This section follows a search for the pressure that brings the mean nearest-neighbour distance of LaPb3 (Cu3Au type) to 3.328 Å, with a tolerance of 0.006 Å, based on PBEsol runs in VASP 6.6.1. Runs are available at 0, 2, 4 and 8 GPa and at no other settings, which means the setting in question can only be one of these.

The initial run is made at 2 GPa and gives 3.413 Å. It is known that pressure usually brings the atoms closer together. With the current value too high, this pointed the search toward 4 GPa, and the run there gave 3.380 Å.

Drawing a straight line through the two most recent points puts the target at roughly 7.2 GPa, and the run at 8 GPa, the nearest available setting, yields 3.325 Å. That is close enough to 3.328 Å to fall within the tolerance, and no further runs were needed.